We determine the biaxial strain in the (110) plane at which AlCu3 (Fm-3m) attains a strain normal to the plane of −0.85 % to within 0.20 %, using SevenNet-0 in SevenNet. Only the settings -1.5, -0.75, +0.75 and +1.5 % are admissible for the calculations.

At −1.5 %, the initial calculation yields 1.58 %. +0.75 % is chosen next because the value is too high and a crystal that is stretched in a plane usually gets thinner across it. This run gives −0.79 %. The search is complete after two runs, since this value matches the target within the tolerance.